At which pressure does the volume per atom of Nb3CrN4 (Imm2) reach 9.855 Å³, within 0.020 Å³? This is answered by calculations with PBEsol in the unnamed code. Calculations are available only at the following settings: 0, 3, 6 and 12 GPa.

At 0 GPa, the starting point, the calculation gives 10.016 Å³. So far the result is too high. It is known that pressure lowers the volume per atom. The search therefore continues with 3 GPa, and the calculation returns 9.929 Å³. A linear estimate from the last two points puts the target near 5.6 GPa, so the run is made at 6 GPa, the closest setting available, and gives 9.845 Å³. The deviation from the target is now within the tolerance. The search therefore ends after three runs.